**Finding a target effective electron mass among crystals that contain aluminium**

We calculate the effective electron mass of 13 crystals that contain aluminium one by one with AM05 in VASP until one lands within 0.020 mₑ of 0.283 mₑ.

We already know the minimum direct gap of each candidate from earlier calculations, listed here.

| candidate | structure | minimum direct gap (eV) |
|---|---|---|
| AlN | wurtzite | 4.2 |
| AlGa2As3 | Imm2 | 0.9 |
| SrZrAl2O6 | P4/mmm | 2.3 |
| AlGaSe3 | Cm | 1.0 |
| LaScAl2O6 | P4/mmm | 2.2 |
| Y2AlGa3N6 | Cm | 1.8 |
| MgAlGaSe4 | I-4 | 2.3 |
| Al4GaBN6 | P3m1 | 3.6 |
| AlB2PN2 | I-4m2 | 1.1 |
| AlGaAu2S4 | I-4 | 0.4 |
| ScAlIn2N4 | Cm | 1.5 |
| GaAl3N4 | P-43m | 3.3 |
| CaZrAl2O6 | P4/mmm | 2.4 |

Earlier results show a trend within crystals that contain aluminium. A larger minimum direct gap mostly comes with a larger effective electron mass, which points to the next candidate.

The first calculation, for AlGaSe3, returns an effective electron mass of 0.183 mₑ. Too low. The next choice is ScAlIn2N4, with a larger minimum direct gap of 1.5 eV, and it returns 0.196 mₑ. The value undershoots, so we select Y2AlGa3N6, whose minimum direct gap of 1.8 eV is larger. This gives 0.292 mₑ. This crystal satisfies the target of 0.283 mₑ within the tolerance, and the search closes after three runs.